**Screening of crystals of three elements for a target formation energy**

Using SevenNet and SevenNet-0, the formation energy of 12 crystals of three elements is calculated one candidate at a time until a value of -3.351 eV/atom within 0.100 eV/atom is found.

The table below lists the known mean atomic mass of each candidate.

```
candidate,mean atomic mass (u)
CdCuF4 (I4/mcm),42
TaNbO5 (I4mm),51
Rb2SnF6 (P-3m1),45
Zr3CN2 (P-3m1),52
Zr2HfO6 (Immm),51
Ni2SiGe (Pmn2_1),55
LiAuCl2 (R-3m),69
YAlO3 (P6_3/mmc),33
Ga2Ni2N (P4/mmm),54
CoPtSi (half-Heusler),94
MgCuO2 (Pmn2_1),30
Sr2In2O5 (Ima2),54
```

The choice is guided by earlier results for crystals of three elements, in which a higher mean atomic mass mostly came with a higher formation energy.

The first candidate is LiAuCl2, with a calculated formation energy of -0.833 eV/atom. As the last value lies above the target, YAlO3, with a lower mean atomic mass of 33 u, follows. It yields -3.264 eV/atom. This is the crystal that was looked for. The search is concluded after two runs.